Screening crystals that contain barium for a target elastic constant C12

Out of 10 crystals that contain barium, I want one whose elastic constant C12 comes to 49 GPa within 2 GPa. The calculations use PBE in the unnamed code, and I do them for one candidate at a time.

The table below lists the mean nearest-neighbour distance of each candidate from earlier calculations.

```
candidate         structure  mean nearest-neighbour distance (Å)
BaSrSi4               P-3m1                                 2.71
BaLaCu2O6            P4/mmm                                 2.12
Ba6GaN5            P6_3/mcm                                 2.48
Ba2GaSbO6            P4/mmm                                 2.17
Ba3SrO4               Pm-3m                                 2.75
BaO2                 I4/mmm                                 1.90
BaSnSeO2             P4/mmm                                 2.45
BaSnO3     cubic perovskite                                 2.26
BaMg4Si3             P4/mmm                                 2.78
Ba2TiPbO6            P4/mmm                                 2.20
```

Earlier results for crystals that contain barium show that those with a larger mean nearest-neighbour distance mostly have a lower elastic constant C12. This relation guides the choice among the candidates. The first candidate is BaO2, with an elastic constant C12 of 56 GPa. Since the result is above the target, I picked a crystal with a larger mean nearest-neighbour distance: BaLaCu2O6, at 2.12 Å. It gives 99 GPa. With BaLaCu2O6 the result moved away from the target. So mean nearest-neighbour distance alone does not settle it, and I continue. Since the result is above the target, I picked a crystal with a larger mean nearest-neighbour distance: BaMg4Si3, at 2.78 Å. It gives 24 GPa. The straight line through the last two results meets the target near a mean nearest-neighbour distance of 2.56 Å, so I ran Ba6GaN5, whose mean nearest-neighbour distance of 2.48 Å is the closest left. It gives 48 GPa. This crystal meets the criterion, so I stopped after four runs.